## Selection among crystals that contain sulfur by band gap

Among 11 crystals that contain sulfur, one with a band gap of 1.07 eV, within 0.10 eV, is sought. Calculations use mBJ in VASP, one candidate per run. Before these calculations, all structures had been relaxed with PBE. Each candidate's mean atomic mass is available in advance, as listed:

| candidate | structure | mean atomic mass (u) |
|---|---|---|
| Ga2S3 | R-3c | 47.13 |
| Mg2SeS | Ima2 | 39.91 |
| Al2SeS | Pmn2_1 | 41.25 |
| GeSnTeS | Cm | 87.75 |
| Mg5TeSe2S2 | I-4m2 | 47.12 |
| Ag3SI | R32 | 96.51 |
| Pb4SeS3 | Pmmm | 125.49 |
| CsLiAu2S2 | C2/m | 99.65 |
| MgZn5S6 | P3m1 | 45.30 |
| Mg3B2S6 | Pnnm | 26.08 |
| SiGeS4 | I-4 | 38.16 |

Within crystals that contain sulfur, earlier results link a higher mean atomic mass to a smaller band gap in most cases. The selection relies on this. Candidate 1: CsLiAu2S2. Result: 3.13 eV. Since the value exceeds the target, Pb4SeS3 is chosen next for its higher mean atomic mass of 125.49 u. Result: 1.11 eV. This is the crystal sought, and the search ends.